The task is to find, among 14 crystals that contain molybdenum, one whose maximum zone-centre phonon frequency without LO shift is 738.7 cm⁻¹ to within 20.0 cm⁻¹. Each candidate is calculated separately with PBEsol in the unnamed code.

For each candidate the mean nearest-neighbour distance is already known from earlier calculations:

\begin{tabular}{lrr}
\hline
candidate & structure & mean nearest-neighbour distance (Å) \\
\hline
ZrHfMo4N6 & P312 & 2.18 \\
Ti2MoGe2 & P4/mbm & 2.52 \\
W3MoO12 & Pmm2 & 1.82 \\
WMoGe & R3m & 2.66 \\
WMo3 & Fm-3m & 2.72 \\
TaWMo2 & Heusler & 2.74 \\
CuPtMo2 & Pmm2 & 2.66 \\
TiNbMo & I4mm & 2.71 \\
CrMo3C2N2 & P-6m2 & 2.11 \\
PtMo & P4/mmm & 2.70 \\
TaRh6Mo & P-6m2 & 2.68 \\
HfMoSi2C4 & P3m1 & 1.94 \\
CsInMoS4 & F-43m & 2.64 \\
Nb3Mo & Cmcm & 2.77 \\
\hline
\end{tabular}

Among crystals that contain molybdenum, a larger mean nearest-neighbour distance mostly goes with a lower maximum zone-centre phonon frequency without LO shift, according to earlier results. We use this to choose the next candidate. We begin with TiNbMo. Its maximum zone-centre phonon frequency without LO shift comes out as 237.0 cm⁻¹. Since the value is too low, we choose CrMo3C2N2, whose mean nearest-neighbour distance is smaller, at 2.11 Å. Its result is 733.6 cm⁻¹. No further crystals need to be checked, since this one is within the tolerance of the target.